Adjustment of pressure to reach a set volume per atom for Y2TaN3O (Immm)

The question was at which pressure the volume per atom of Y2TaN3O (Immm) would be 12.978 Å³, with a tolerance of 0.040 Å³. It was answered by runs with r2SCAN in the unnamed code. At no setting other than 0, 5, 10 and 15 GPa was a run possible.

A first calculation at 0 GPa yielded 13.553 Å³.

5 GPa was tried next and gave 13.238 Å³. It had been chosen because the value was too high and because pressure lowers the volume per atom.

A straight line through the last two runs reached the target at about 9.1 GPa. The nearest available setting, 10 GPa, gave 12.957 Å³.

This met the tolerance, and the search stopped after three runs.